We are looking for a crystal with a band gap of 5.189 eV, within 0.080 eV, among 12 crystals of space group R-3c that contain oxygen. The band gap of each candidate is calculated with HSE06@PBE in GPAW 26.7.0, one by one. For the geometry, an earlier relaxation with PBE was used. The mean atomic mass of every candidate is already known:

```
candidate  mean atomic mass (u)
Ga2O3                        37
YGaO3                        41
Cs6Br4O                     103
LiNO3                        14
CaCO3                        20
LaGaO3                       51
Sr3CaPtO6                    54
Cs6Cl4O                      87
Mg4PdO6                      27
Sr3MgPtO6                    53
LiNbO3                       30
TeO3                         44
```

Previous results give us a rule of thumb for crystals of space group R-3c that contain oxygen. When their mean atomic mass is higher, their band gap is mostly smaller, and this guides the choice.

The search begins with Sr3CaPtO6, giving 3.992 eV. That falls short of the target, which points to a lower mean atomic mass. The choice is Mg4PdO6, with a mean atomic mass of 27 u, and it comes out at 3.708 eV. So Mg4PdO6 went the wrong way. The rule of thumb does not always hold, and the mean atomic mass is only part of the picture. Since the value falls short, we look for a lower mean atomic mass and choose LiNO3, with 14 u. Its result is 5.135 eV. With this result, the search is over: this is the crystal we wanted, found after three runs.